## Finding the pressure that gives CF4 (C2/c) a chosen density

For CF4 (C2/c), we search for the pressure that brings the density to 2.550 g/cm³, accepting any result within 0.030 g/cm³. All runs use rVV10 in the unnamed plane-wave code. Runs are available at 0, 1, 2, 3 and 4 GPa and at no other settings.

Starting at 3 GPa, we get a result of 2.762 g/cm³. The value obtained so far is too high. Since pressure raises the density, the next run uses 1 GPa, which gives 2.530 g/cm³. That is within the tolerance, and the search stops here, after two runs in total. Interpolation between the runs puts the setting for 2.550 g/cm³ itself at about 1.17 GPa.